Wanted is the strain along [001] under uniaxial stress at which the uniaxial stress of ScIn2N3 (Cmc2_1) comes to 0.65 GPa, give or take 0.10 GPa. The answer comes from calculations with MACE-MPA-0 in MACE 0.3.16. Results can be obtained at -1, -0.5, +0.5 and +1 % only.

The first run is at −1 % and gives −1.19 GPa. So far the value is too low. It is known that more stretching needs more tensile stress. This points to −0.5 % as the next setting. The result is −0.60 GPa. A straight line through the last two runs reaches the target near +0.56 %. The nearest available setting is +0.5 %, which gives 0.62 GPa. This is within the tolerance of the target. The search ends with three runs in total.